Using PBE in GPAW 26.7.0, I searched for the biaxial strain in the (110) plane at which Cs2NaAuCl6 (I4/mmm) has an effective electron mass of 1.69 mₑ, with a tolerance of 0.02 mₑ. Only a fixed set of settings was available for the calculations, namely -1.2, 0, +1.2 and +2.4 %, so the answer has to be one of these.

The search began with a run at 0 %, giving 1.80 mₑ. The result is too high, and a second point is needed to know which way to go. At -1.2 % the value is 1.68 mₑ. This is within the tolerance, so the search ended here.